We want to know the biaxial strain in the (0001) plane at which C (R-3m) has a strain normal to the plane of -0.445 %, to within 0.060 %. The runs below were done with rev-vdW-DF2 in VASP. Calculations are available only at the following settings: -2, -1, +1 and +2 %.

Starting at -1 %, we obtain -0.270 %. That is too high, and one run alone does not show which way to go, so a second run is made at +2 %. It gives 0.489 %. A straight line through the last two runs reaches the target at about -1.7 %. The nearest setting available is -2 %, which gives -0.571 %. The target of -0.445 % lies between the results for -2 % and -1 %, two neighbouring settings, and neither comes close enough. The best available is -2 % at -0.571 %. Interpolating linearly between them puts the target at roughly -1.6 %.